# Finding the biaxial strain in the (0001) plane at which MoS2 (P6_3/mmc) reaches a set band gap

Calculations with PBE+D3(BJ) in VASP 6.6.1 determine at which biaxial strain in the (0001) plane the band gap of MoS2 (P6_3/mmc) reaches 0.81 eV, to within 0.01 eV. Calculations are available only at -1, 0, +1 and +2 %.

A first calculation at 0 % returns 0.78 eV. Below the target, and with one run the way to go is unclear. The run at +2 % gives 0.68 eV.

A straight line through the two latest results meets the target near −0.6 %, so the next run uses −1 % and gives 0.80 eV. The result lies close enough to 0.81 eV, within the tolerance, and the search is complete.